Which of the crystals that contain aluminium reaches a target minimum direct gap

Among 10 crystals that contain aluminium, we look for a crystal whose minimum direct gap equals 1.163 eV within 0.050 eV. Each candidate is calculated in turn with revPBE in GPAW.

The following table gives the volume per atom of each candidate as obtained in earlier calculations.

| candidate | volume per atom (Å³) |
|---|---|
| ZnAl2S4 (spinel) | 18.7 |
| ScAlCu2O4 (P-3m1) | 12.0 |
| Al3SbAsP (Imm2) | 25.0 |
| Al2CdS4 (spinel) | 20.3 |
| AlBP2 (P3m1) | 16.4 |
| AlGa2InO6 (R3) | 10.7 |
| AlAs (wurtzite) | 24.0 |
| Al2SbAs (P3m1) | 27.2 |
| LuAlGa2O6 (R3) | 10.8 |
| AlGaInP3 (Imm2) | 23.1 |

Among crystals that contain aluminium, a larger volume per atom mostly goes with a smaller minimum direct gap in earlier results. We use this trend to choose the next candidate. Starting with AlAs, we find a minimum direct gap of 1.690 eV. Since the result is too high, the next candidate has a larger volume per atom. For Al2SbAs (27.2 Å³), we obtain 0.289 eV. A linear estimate from the last two points suggests a volume per atom near 25.2 Å³. The closest remaining candidate is Al3SbAsP, at 25.0 Å³, giving 1.176 eV. This crystal is the one sought, and the search ends.